Searching among crystals of space group Cmmm for a wanted mean nearest-neighbour distance

Which of 12 crystals of space group Cmmm has a mean nearest-neighbour distance of 2.57 Å, within 0.02 Å? We calculate the mean nearest-neighbour distance with PET-OMAD-S in UPET 0.3.1, one candidate at a time. Each candidate's mean atomic mass is known in advance and appears in the table.

```
candidate   mean atomic mass (u)
HfTa                      179.72
AlWS4                      56.51
CaCu2Pt3                  125.40
TaVO5                      44.56
NbWMo2                    117.16
ZrMoS4                     52.57
K2PbPBr                    79.25
Mg2Cd2SeS3                 56.07
Al3Ag                      47.20
TiTaSi2                    71.25
ZrHfS4                     66.33
HfW3Si8                    79.56
```

Earlier results for crystals of space group Cmmm show that those with a higher mean atomic mass mostly have a larger mean nearest-neighbour distance. We can use this to guide our choice.

Our first calculation is for ZrHfS4, with a result of 2.50 Å.

To bring the value up toward the target, we try K2PbPBr, with a higher mean atomic mass of 79.25 u. The result is 3.00 Å.

If the mean atomic mass and the result were linked by a straight line, the target would sit at about 68.14 u. We choose TiTaSi2, whose mean atomic mass of 71.25 u is closest, and get 2.56 Å.

This lies within the tolerance, so the search ends with this crystal.